At what share of Pt replaced by Al does the transverse speed of sound of ThPt3 (P6_3/mmc) reach 2.6 km/s, within 0.1 km/s? To be settled by MACE-MPA-0 calculations in MACE 0.3.16. Possible settings for the runs: 0, 66.7, 83.3 and 100 % only.

The first calculation, at 66.7 %, comes out at 2.0 km/s. Too low so far, and one run does not show which way to move. Second run at 83.3 %: 2.1 km/s.

Moving on in the same direction to 100 %, since the last step fell short, gives 2.6 km/s. That meets the target of 2.6 km/s within tolerance. No further runs needed.

For reference, the full list of runs, in the sequence they were done:

| share replaced (%) | transverse speed of sound (km/s) |
|---|---|
| 66.7 | 2.0 |
| 83.3 | 2.1 |
| 100 | 2.6 |